We seek, among 8 crystals that contain tantalum, one with an elastic constant C11 of 203 GPa (tolerance 10 GPa). Candidates are calculated one by one with PBE in GPAW 26.7.0.

The candidates and their volumes per atom, as found in earlier calculations, are given in the table.

| candidate | structure | volume per atom (Å³) |
|---|---|---|
| Cs2TaNbO6 | Fm-3m | 14.220 |
| ZrTaC2 | P4/mmm | 11.998 |
| TaRuSb | half-Heusler | 19.681 |
| TaWC2 | P4/mmm | 10.835 |
| TaGe | I4_1md | 18.124 |
| TaMoC2 | P4/mmm | 10.829 |
| ScTaPd2Sn2 | R3m | 20.892 |
| TaW2Mo | P4/mmm | 16.474 |

Earlier results suggest that, for crystals that contain tantalum, a larger volume per atom usually comes with a lower elastic constant C11, so we choose accordingly.

1. The first candidate is TaW2Mo. Its elastic constant C11 comes out at 419 GPa.
2. Since the value exceeds the target, we choose a larger volume per atom: ScTaPd2Sn2 (20.892 Å³), which gives 197 GPa.

We have found the crystal matching 203 GPa, after two runs.